Finding the biaxial strain in the (001) plane at which CeRu2Si2 (I4/mmm) has a given volume per atom

Find the biaxial strain in the (001) plane for which the volume per atom of CeRu2Si2 (I4/mmm) equals 16.90 Å³, within 0.01 Å³. The calculations use PBE and run in GPAW 26.7.0. Only the following settings can be computed: -1.5, -1, -0.5 and 0 %.

First, a run at -1 %. This gives 16.99 Å³. We have a value that is too high. It is known that stretching a crystal usually gives it more volume. This points to -1.5 % as the next setting. That run gives 16.90 Å³. The result lies within the tolerance. We are done after two runs.